# A target maximum zone-centre phonon frequency without LO shift among crystals that contain germanium

Our search covers 9 crystals that contain germanium. The target is a maximum zone-centre phonon frequency without LO shift of 226 cm⁻¹ with a tolerance of 20 cm⁻¹. Each step is one calculation with SevenNet-l3i5 in SevenNet.

Earlier calculations provide a useful starting point. The table lists the volume per atom of every candidate.

```
candidate,structure,volume per atom (Å³)
Pd6Si5Ge,P4mm,14.98
Zr2GeO6,C222,23.07
Ni3PtSi2Ge2,P4mm,13.33
Ge7Pb,Pmm2,25.90
Pt4SiGe,Pmc2_1,15.52
NaYGe2O6,P4/mmm,10.76
Ru8Si7Ge,R3,13.53
SiGe7,Pmm2,23.28
Ge5Te3SeS,Cm,26.15
```

In earlier results for crystals that contain germanium, crystals with a larger volume per atom mostly show a lower maximum zone-centre phonon frequency without LO shift. The choice of candidate follows this trend.

We begin with Ni3PtSi2Ge2. Its maximum zone-centre phonon frequency without LO shift comes out as 351 cm⁻¹. The value is above the target. We therefore choose Pt4SiGe, which has a larger volume per atom of 15.52 Å³, and obtain 383 cm⁻¹. This is a setback. Pt4SiGe lands further from the target, contrary to the rule of thumb, which shows that the volume per atom is not the only factor. We keep searching. We are above the target, so the next crystal should have a larger volume per atom. Zr2GeO6 fits, with 23.07 Å³, and gives 941 cm⁻¹. For Zr2GeO6 the value went the wrong way, although the rule of thumb said otherwise. The volume per atom alone does not decide the outcome, and we continue. We are above the target, so the next crystal should have a larger volume per atom. Ge7Pb fits, with 25.90 Å³, and gives 226 cm⁻¹. The result lies within the tolerance, so we have found the crystal we wanted after four runs.